Which of 12 selenium-doped crystals comes to a change in volume per atom of 10.929 %, within 0.200 %? Calculations with r2SCAN in the unnamed code, made one candidate at a time, answer this. I list below the distance to the site's neighbours of the candidates, as known from earlier calculations.

```
candidate	crystal structure	defect	mean distance to neighbours (Å)
Nb4As3P	Cm	Se-doped, cell of 48 atoms	2.62
CdCu2SiS4	Pmn2_1	Se-doped, cell of 32 atoms	2.45
In6SbAs5	Pm	Se-doped, cell of 24 atoms	2.77
GeN2	Pa-3	Se-doped, cell of 24 atoms	1.78
YSc2InN4	I-4m2	Se-doped, cell of 32 atoms	2.55
Ba2SnO4	I4/mmm	Se-doped, cell of 35 atoms	2.49
VAg3Te4	P-43m	Se-doped, cell of 32 atoms	2.55
Ba2LaRuO6	R-3	Se-doped, cell of 30 atoms	2.47
AlCuO2	P6_3/mmc	Se-doped, cell of 32 atoms	2.12
YGaO3	P6_3cm	Se-doped, cell of 30 atoms	2.28
WN	WC type	Se-doped, cell of 36 atoms	2.42
MgZn3O4	P3m1	Se-doped, cell of 32 atoms	2.34
```

The choice was guided by earlier results for selenium-doped crystals, in which a larger distance to the site's neighbours mostly came with a smaller change in volume per atom. I began with Se-doped YSc2InN4, which gave 4.779 %. To bring the value up, I chose Se-doped AlCuO2, whose distance to the site's neighbours is smaller at 2.12 Å. Its result was 5.343 %. As the result was below the target, the next candidate needed a smaller distance to the site's neighbours. Se-doped GeN2, with 1.78 Å, gave 10.880 %. With this result inside the tolerance, this crystal is the one sought, found after three runs.